The question is which of 12 point defects in crystals that contain nitrogen has a defect formation energy of 7.1 eV, within 0.3 eV. The defect formation energy is calculated with PBE in Quantum ESPRESSO 7.5, one candidate at a time.

Earlier calculations give the outward shift of the neighbours for every candidate. They are listed here.

| candidate | crystal structure | defect | mean outward shift of neighbours (Å) |
|---|---|---|---|
| YSc2InN4 | I-4m2 | N vacancy (next to 1 In, 3 Sc and 2 Y), cell of 31 atoms | 0.04 |
| Nb4CN3 | Cm | Nb vacancy (next to 3 C and 3 N), cell of 23 atoms | 0.14 |
| B2PN | R3m | P-on-B antisite (next to 3 N and 1 P), cell of 28 atoms | 0.27 |
| YScInN3 | Pmmm | Sc vacancy, cell of 23 atoms | 0.23 |
| Si3Ge3N8 | R3 | N vacancy (next to 1 Ge and 2 Si), cell of 27 atoms | -0.04 |
| ScAl5N6 | R3 | N vacancy (site 2 of 4), cell of 23 atoms | -0.03 |
| CdSiN2 | R3m | N vacancy (4-fold site), cell of 27 atoms | 0.02 |
| Y2ScAlN4 | P2/m | Al vacancy, cell of 31 atoms | 0.19 |
| Nb2VCN2 | I4/mmm | Nb vacancy, cell of 29 atoms | 0.01 |
| Al3Ga2InN6 | P3m1 | Al vacancy (site 2 of 3), cell of 35 atoms | 0.36 |
| HfTi2NbN4 | P3m1 | Hf-on-Ti antisite (site 2 of 2), cell of 32 atoms | 0.04 |
| Sc2InN3 | P-3m1 | Sc-on-In antisite, cell of 36 atoms | -0.04 |

Candidates are chosen with one trend in mind. In earlier results for point defects in crystals that contain nitrogen, those with a larger outward shift of the neighbours mostly show a higher defect formation energy.

First, the N vacancy in YSc2InN4 is calculated. It gives 2.8 eV. The result is below the target. The next candidate should have a larger outward shift of the neighbours. That is the Al vacancy in Y2ScAlN4, at 0.19 Å, which gives 7.0 eV. This crystal reaches 7.1 eV within the tolerance. The search stops here.